To find which of 16 crystals that contain oxygen reached a band gap of 0.9 eV, within 0.2 eV, candidates were calculated singly with r2SCAN in GPAW. For each candidate, the formation energy was known from previous calculations. These values are collected in the following table.

\begin{tabular}{lr}
\hline
candidate & formation energy (eV/atom) \\
\hline
BaSrHfSnO6 (P4/n) & -3.06 \\
K2TaNbO6 (Fm-3m) & -2.85 \\
TiAl2PbO6 (R32) & -2.55 \\
TiGeO3 (Amm2) & -2.32 \\
BiO2 (fluorite) & -0.90 \\
ScAl2InO6 (R3) & -3.00 \\
HfSi2GeO8 (Immm) & -2.64 \\
LuYAl2O6 (I-42m) & -3.54 \\
Mg4ZnO5 (C2/m) & -2.68 \\
LuYSi2O7 (C2/c) & -3.45 \\
LuScAl2O6 (I-42m) & -3.42 \\
Zr3TiSe2O6 (Pm) & -2.95 \\
CaFeClO2 (C2/m) & -2.29 \\
TaWO4 (Cmmm) & -2.37 \\
LaScTa2O8 (I-4) & -3.40 \\
ZrO2 (Pca2\_1) & -3.75 \\
\hline
\end{tabular}

Earlier results for crystals that contain oxygen showed that those with a higher formation energy mostly had a smaller band gap, and this guided the choice.

The first candidate was Mg4ZnO5, with a band gap of 4.4 eV. Since the value was above the target, BiO2 was tried next, with a higher formation energy of -0.90 eV/atom. The result was 0.0 eV. That was too low, so the next candidate had a lower formation energy: CaFeClO2, with -2.29 eV/atom. It gave 0.9 eV. This was the crystal in question, since its value lay within the tolerance of the target.